**Finding a target mean nearest-neighbour distance among crystals of space group I-4m2**

Which of these 10 crystals of space group I-4m2 has a mean nearest-neighbour distance of 1.8764 Å, to within 0.0400 Å? We find out by calculating candidates one after another with PET-OMat-S in UPET 0.3.1.

For reference, the known values of mean atomic mass are:

```
candidate	mean atomic mass (u)
SnBi2Se4	122
BaSrSi4	56
MgHg4S5	99
MgHg4Te5	146
ZrHf2SiO8	50
Mg2TaBiN4	62
KFeNiAs2	61
CdCo4O5	43
MgHg4Se5	122
Al2GaN3	28
```

For crystals of space group I-4m2, earlier results point to a trend: the mean atomic mass and the mean nearest-neighbour distance mostly rise together. So a higher mean atomic mass suggests a larger mean nearest-neighbour distance, and we pick accordingly.

1. The first candidate is BaSrSi4, and its mean nearest-neighbour distance comes out at 2.6421 Å.
2. Above target, so on to Al2GaN3, where the mean atomic mass is lower (28 u). It gives 1.9155 Å.

So this is the one, and the search ends here.